For Na4SeS (P4/mmm), the biaxial strain in the (001) plane is varied until the calculated maximum zone-centre phonon frequency without LO shift equals 237.98 cm⁻¹ within 0.40 cm⁻¹. All runs use PBEsol in Quantum ESPRESSO 7.5. Only the following settings can be evaluated: -2, -1, 0, +1 and +2 %.

The first run, at 0 %, gives 236.22 cm⁻¹. The value is too low, and one run alone does not indicate the direction of change. A second run at -1 % gives 238.09 cm⁻¹. The result agrees with the target of 237.98 cm⁻¹ within the tolerance, so no further runs are needed.